**Search over biaxial strain in the (001) plane for a target mean nearest-neighbour distance in Zr3Hf5N8 (P2/m)**

For Zr3Hf5N8 (P2/m), the biaxial strain in the (001) plane was sought at which the mean nearest-neighbour distance equals 2.2283 Å to within 0.0010 Å, using VASP 6.6.1 with r2SCAN. The runs are restricted to the settings -2.25, -1.5, -0.75 and 0 %.

At 0 %, the first calculation yielded 2.2483 Å. As the result is too high and stretching a crystal usually moves its atoms apart, the search was moved accordingly. With -0.75 %, 2.2419 Å was obtained. Joining the last two results by a straight line puts the target at roughly -2.34 %. At -2.25 %, the nearest available setting, the result was 2.2290 Å. With 2.2290 Å at -2.25 %, the target is met, and the search ends after three runs.